The question is which pressure brings the density of VPb2BiO6 (P4/mmm) to 8.952 g/cm³, within 0.020 g/cm³. Calculations with PET-OMat-S in UPET answer it. The set of possible settings is limited to 0, 2, 4 and 6 GPa.

The search starts at 0 GPa. The result is 8.674 g/cm³. So far the result is too low. Since pressure raises the density, the next setting is 2 GPa. It gave 8.820 g/cm³. A straight line through the last two runs reaches the target near 3.8 GPa. The nearest available setting is 4 GPa. It gives 8.957 g/cm³. This is within the tolerance. The search ends.